The band gap of CaS (rock salt) depends on the pressure. We look for the pressure that gives 2.08 eV, within 0.01 eV. For this we run PBEsol calculations in Quantum ESPRESSO 7.5. Only a fixed set of settings is available. These are 0, 1, 2 and 3 GPa.

The first setting tried is 0 GPa. It yields 2.16 eV.

The first run sits at one end of the available settings. Its value is too high. Settings on one side remain to be tried. Next comes 1 GPa, with a result of 2.12 eV.

By a straight line through the last two points, the target lies at about 2.0 GPa. We run at 2 GPa, the nearest setting. This gives 2.08 eV.

The value lies within the tolerance. We stop after three runs.